The goal is the share of O replaced by S at which LiGaO2 (Pna2_1) has a volume per atom of 20.092 Å³, to within 0.500 Å³. Each run uses PBEsol in CP2K. Runs are possible only at 0, 25, 75 and 100 %.

A first calculation at 25 % gives 12.727 Å³. The result lies below the target. Which way to move is not yet clear, so a second run follows at 100 %. It gives 19.921 Å³. The target is 20.092 Å³, and this result lies within the tolerance. We stop here.